Among 11 crystals of three elements, we are looking for a maximum zone-centre phonon frequency without LO shift of 239 cm⁻¹, within 20 cm⁻¹, calculating one candidate after another with HSE06 in the unnamed plane-wave code. Here is the mean atomic mass of each candidate, which we already know:

```
candidate,structure,mean atomic mass (u)
Y3CdN,Pm-3m,78.63
GdGa3O6,R3,46.24
Zr2N2O,I4/mmm,45.29
MgTiF6,R-3,23.27
Nb2Al3Pt,P6_3/mmc,76.97
ZnAl2Se4,I-42m,62.18
Ti2TaMo3,P4/mmm,94.09
V2Zn5Pt,C222,77.98
Mg4Te3S,Cm,64.01
Zr3C2N,I4/mmm,51.95
NiAuO2,R-3m,71.92
```

Previous calculations on crystals of three elements show a pattern: where the mean atomic mass is higher, the maximum zone-centre phonon frequency without LO shift is mostly lower. This steers our choice.

Our first calculation, for GdGa3O6, gives 699 cm⁻¹. The value is too high, so we went for Ti2TaMo3, which has a higher mean atomic mass of 94.09 u. It gives 256 cm⁻¹. This crystal meets the target of 239 cm⁻¹, which completes the search.